For InP (zinc blende), the aim is an elastic constant C12 of 66.19 GPa within 1.00 GPa, reached by varying the pressure. The runs use LDA in VASP 6.6.1. Runs can be carried out at 0, 2, 4 and 6 GPa, and at no other setting.

The search begins at 0 GPa, where the result is 56.50 GPa.

The value from the first run, made at the end of the available range, is too low. The search accordingly moves to the settings that remain on one side, beginning with 2 GPa, which gives 65.77 GPa. This is within the tolerance, and the search ends after two runs.